At which biaxial strain in the (001) plane does the density of CaTiO3 (Pnma) come to 3.979 g/cm³, within 0.007 g/cm³? I used r2SCAN calculations in VASP 6.6.1 to find out. My runs can be set up at -1, 0, +1 and +2 % and nowhere else.

A first calculation at 0 % gives 4.026 g/cm³.

The current value is too high. From physics, stretching a crystal usually lowers its density. The next setting is therefore +2 %, and there the value is 3.930 g/cm³.

Drawing a straight line through the last two points puts the target at about +1.0 %. At +1 %, the closest available setting, the result is 3.978 g/cm³.

With this result the search is finished, after three runs in total.